Using r2SCAN+SOC in VASP 6.6.1, I calculate the density of states near the Fermi level of 15 crystals that contain vanadium one at a time until one gives 0.26 states/eV per atom within 0.04 states/eV per atom. The calculations start from structures previously relaxed with r2SCAN. For all candidates, the mean atomic mass is known in advance:

```
candidate          structure  mean atomic mass (u)
VRu3              Cu3Au type                 88.54
VIrO4                   Cmmm                 51.19
Sr2VO4                I4/mmm                 41.45
TaVN2                  P-6m2                 64.98
V2CoNi2Si4              P3m1                 43.39
ZrVCN                    R3m                 42.05
VO2                   rutile                 27.65
V3W5                   Im-3m                134.00
VAu                   P4/nmm                123.96
VO2                 P4_2/mnm                 27.65
V3Mo5                  Im-3m                 79.07
SrVO3       cubic perovskite                 37.31
MgVN2               P6_3/mmc                 25.82
VCo                CsCl type                 54.94
VIr                   P4/mmm                121.58
```

My choice was guided by earlier results for crystals that contain vanadium. In these, a higher mean atomic mass mostly comes with a higher density of states near the Fermi level. The first candidate is VRu3, with a density of states near the Fermi level of 1.12 states/eV per atom. Since the value is above the target, I choose MgVN2, whose mean atomic mass is lower at 25.82 u. Its result is 0.18 states/eV per atom. To bring the value up, I pick SrVO3, with a higher mean atomic mass (37.31 u), and get 0.29 states/eV per atom. So this crystal is the one I was looking for, found after three runs.